Screening films that contain silicon by work function

The task is to find, among 9 films that contain silicon, one with a work function of 4.56 eV within 0.03 eV. Candidates are calculated one after another using PBEsol in VASP 6.6.1. The table below lists the mean nearest-neighbour distance of every candidate, taken from earlier calculations.

| candidate | crystal structure | film | mean nearest-neighbour distance (Å) |
|---|---|---|---|
| Si3C(11-20) | P3m1 | 10.1 Å | 2.00 |
| PdSi(001) | Pnma | 6.1 Å | 2.41 |
| MoSi2(001) | I4/mmm | 3.9 Å | 2.48 |
| SrHfRu4Si4(010) | C2/m | 8.3 Å | 2.46 |
| HfTiSi2(010) | P2_1/m | 9.2 Å | 2.49 |
| Pt2SiGe(100) | Pmn2_1 | 7.3 Å | 2.40 |
| WSi2(001) | I4/mmm | 15.7 Å | 2.57 |
| TiSiGe(010) | Fdd2 | 8.6 Å | 2.56 |
| Ti2SiGe(010) | Cmmm | 4.3 Å | 2.61 |

For films that contain silicon, previous calculations suggest that as the mean nearest-neighbour distance rises, the work function tends to fall. We choose the next candidate on that basis.

For HfTiSi2(010), the first candidate, the calculated work function is 3.79 eV. The result is below the target, so we move to a crystal with a smaller mean nearest-neighbour distance. We choose Pt2SiGe(100) (2.40 Å), which gives 4.88 eV. From a straight line through the two most recent results, we need a mean nearest-neighbour distance of about 2.43 Å. PdSi(001), with 2.41 Å, is the closest of the remaining candidates and gives 4.58 eV. This crystal meets the requirement, so no further candidates need to be checked.